Target for this search: a formation energy of -3.715 eV/atom, within 0.100 eV/atom, among 9 crystals of space group Imma. Candidates are calculated in turn with r2SCAN in the unnamed code. Earlier calculations already provide volume per atom for all candidates, summarised in this table.

| candidate | volume per atom (Å³) |
|---|---|
| RbNbWO6 | 15.475 |
| NaNbWO6 | 15.438 |
| Si2Sn | 24.514 |
| CsNbWO6 | 15.620 |
| ZnCdGeS4 | 20.299 |
| ZrTaW | 19.005 |
| TiAlCu | 14.471 |
| KNbWO6 | 15.419 |
| LuYZr2O7 | 12.948 |

Earlier results for crystals of space group Imma show that those with a larger volume per atom mostly have a higher formation energy. This guides the choice among the candidates.

The first candidate is NaNbWO6, with a formation energy of -2.471 eV/atom. Since the result is above the target, LuYZr2O7 is chosen next for its smaller volume per atom of 12.948 Å³. Its result is -3.750 eV/atom. Here the result is within the tolerance around the target -3.715 eV/atom, so this is the crystal sought.